The question considered here is which share of S replaced by Se gives SnS2 (Fd-3m) a density of 5.5 g/cm³, to within 0.1 g/cm³. It is answered with MACE-MPA-0 calculations carried out in MACE. The set of settings at which calculations were possible is limited to 0, 25, 62.5, 87.5 and 100 %.

Calculated at 87.5 %, the value is 5.3 g/cm³. The value lies below the target. To establish the direction in which to proceed, a second run is made at 25 %, with the result 4.6 g/cm³. This step proved to be in the wrong direction, and the next calculation is made on the other side, at 100 %. The value obtained is 5.5 g/cm³. This lies within the tolerance around the target of 5.5 g/cm³, and the search ends after three runs.